Crystals that contain gallium screened by estimated Vickers hardness

Here we search 14 crystals that contain gallium for an estimated Vickers hardness of 4.21 GPa. The tolerance is 0.30 GPa. We calculate one candidate after the other with PET-MAD-S 1.6+D3(BJ) in UPET. Earlier calculations give the formation energy of each candidate. Here they are.

```json
[
  {"candidate": "Al2GaB3P6 (Cm)", "formation energy (eV/atom)": -0.28},
  {"candidate": "Ga3In3Sb2As2P2 (Pmn2_1)", "formation energy (eV/atom)": -0.30},
  {"candidate": "GaAlAs2 (P3m1)", "formation energy (eV/atom)": -0.51},
  {"candidate": "Al2Ga3InSb6 (Cm)", "formation energy (eV/atom)": -0.21},
  {"candidate": "Ga3In2P5 (C2)", "formation energy (eV/atom)": -0.44},
  {"candidate": "Al3GaAs3P (R3m)", "formation energy (eV/atom)": -0.58},
  {"candidate": "AlGaIn2Sb4 (Pmm2)", "formation energy (eV/atom)": -0.20},
  {"candidate": "GaInAs2 (P-4m2)", "formation energy (eV/atom)": -0.38},
  {"candidate": "Ga3In2N5 (I-4m2)", "formation energy (eV/atom)": -0.45},
  {"candidate": "AlGa4P5 (R3m)", "formation energy (eV/atom)": -0.56},
  {"candidate": "Ga3As2P (P3m1)", "formation energy (eV/atom)": -0.45},
  {"candidate": "AlGa4Sb5 (I-4)", "formation energy (eV/atom)": -0.21},
  {"candidate": "Al2Ga2InP5 (Cm)", "formation energy (eV/atom)": -0.56},
  {"candidate": "Al3GaP2N2 (Cmc2_1)", "formation energy (eV/atom)": -0.85}
]
```

Among crystals that contain gallium, a higher formation energy mostly goes with a lower estimated Vickers hardness, according to earlier results. That helps us pick the next candidate.

We begin with Al3GaP2N2 and get 11.09 GPa. Too high. The next candidate should have a higher formation energy. We choose Ga3In2P5, whose formation energy is −0.44 eV/atom, and get 6.37 GPa. From the last two results, a straight line points to a formation energy of roughly −0.25 eV/atom. We take Al2GaB3P6, with −0.28 eV/atom, as the closest. It gives 11.70 GPa. The result for Al2GaB3P6 moved away from the target. That goes against the rule of thumb. So the formation energy is not all that counts. The search goes on. We are above the target. So we look for a higher formation energy. Al2Ga3InSb6, at −0.21 eV/atom, gives 3.91 GPa. So the search ends here, after four runs. This is the crystal we wanted.